Pressure and the change in volume per atom of Si5C7 (Amm2): locating a target value

Find the pressure for which the change in volume per atom of Si5C7 (Amm2) equals -1.832 %, within 0.200 %. The calculations use rev-vdW-DF2 and run in VASP. The allowed settings are 0.5, 1, 1.5 and 2 GPa. We cannot run a calculation at any other setting.

First, a run at 1.5 GPa. This gives -4.912 %.

Too low. With one point we cannot tell which way to move. So we try 1 GPa. The result is -3.476 %.

By a linear estimate, the target is reached at about 0.43 GPa. We take 0.5 GPa, the nearest setting. The run gives -1.873 %.

The result lies within the tolerance. We are done after three runs.